Using VASP 6.6.1 with PBEsol, the search determines the pressure at which the maximum zone-centre phonon frequency without LO shift of K3Bi (P6_3/mmc) equals 138.59 cm⁻¹, within a tolerance of 2.00 cm⁻¹. The available settings are 0, 1, 2 and 4 GPa, and runs at any other setting are not possible.

The initial run is made at 0 GPa and returns 124.54 cm⁻¹. With the starting setting at the edge of what is available and its result below the target, the search can only proceed in one direction. It moves to 2 GPa, where the calculation returns 149.52 cm⁻¹. The linear estimate from the last two runs is about 1.1 GPa. Taking the nearest available setting, 1 GPa, the calculation gives 138.59 cm⁻¹. With this, the target of 138.59 cm⁻¹ is met within the tolerance, and no further runs are needed.